Objective: find the strain along [010] under uniaxial stress at which the volume per atom of MgZn2CdO4 (Amm2) reaches 13.880 Å³ within 0.007 Å³. Each run is a PBE calculation in ABINIT. Runs are available only at the following settings: -0.75, 0, +0.75 and +1.5 %.

The initial calculation at 0 % yields 13.924 Å³.

Because stretching a crystal usually gives it more volume, and the value obtained so far is too high, the search moves to -0.75 %. This run gives 13.878 Å³.

This is within the tolerance, and the search ends.